The volume per atom of crystals of four elements and the choice of a crystal

Among 15 crystals of four elements, one with a volume per atom of 10.92 Å³, within 0.70 Å³, is sought. Candidates are calculated one at a time with MACE-MPA-0 in MACE.

The mean atomic mass of each candidate is already known and is listed below.

```
candidate   structure  mean atomic mass (u)
Nb8FeCoSi2       P422                  76.2
La3ScAl2O9       Cmmm                  44.0
ZnPb3Se2S2         Cm                 113.6
NaCNO             R3m                  16.3
LuSc2TiO6         R32                  40.9
Ta7WSi2C6          Cm                  98.7
AlGaIn4As6       P3m1                  83.8
Lu2AlGaO6        C2/m                  54.3
CoPtSiGe       Pmn2_1                  88.7
La2ZrHfO7        Imma                  60.0
HfNbSn2O6       Fm-3m                  60.5
Al2Ga2PdGe        R3m                  62.1
BaCd2SbP         P3m1                 103.0
MnFe3CoNi3       Pmm2                  57.2
Sc2TeSeO           P1                  62.5
```

Since earlier results for crystals of four elements mostly pair a higher mean atomic mass with a larger volume per atom, the search is steered accordingly. For CoPtSiGe, the first candidate, the volume per atom comes out as 14.29 Å³. Too high. Moving to a lower mean atomic mass, the next candidate is Nb8FeCoSi2 (76.2 u), which gives 16.21 Å³. For Nb8FeCoSi2, the result departs from the target despite the rule of thumb. The mean atomic mass is evidently not the only factor, and the search proceeds. Since the result lies above the target, the next candidate should have a lower mean atomic mass. The choice is MnFe3CoNi3 (57.2 u), giving 11.57 Å³. The result meets the target of 10.92 Å³ within the tolerance, so this is the crystal sought.